Which of 10 crystals of space group C2/m that contain oxygen has a longitudinal speed of sound of 5.7 km/s, within 0.1 km/s? The longitudinal speed of sound is calculated for one candidate at a time, with PET-OMat-S in UPET 0.3.1.

For each candidate, earlier calculations provide the volume per atom. These values are given in the table.

| candidate | volume per atom (Å³) |
|---|---|
| V2NiSnO8 | 13.099 |
| Ta2NiSnO8 | 14.183 |
| Mg2TiMnPt2O8 | 12.567 |
| Na3In2CoO6 | 11.882 |
| Na2TaO3 | 12.050 |
| Na2CoSnO4 | 11.815 |
| InCo2CuO4 | 11.016 |
| Nb2NiSnO8 | 14.229 |
| Li3Co2NiO6 | 8.362 |
| TaFePb2O6 | 13.029 |

For crystals of space group C2/m that contain oxygen, earlier results link the volume per atom and the longitudinal speed of sound. A larger volume per atom mostly means a lower longitudinal speed of sound. The choice of candidates follows this rule. The search begins with Ta2NiSnO8. Its longitudinal speed of sound is 4.5 km/s. The result is below the target. The next choice is Na3In2CoO6, with a smaller volume per atom of 11.882 Å³. It gives 5.7 km/s. This crystal meets the target. The search took two runs.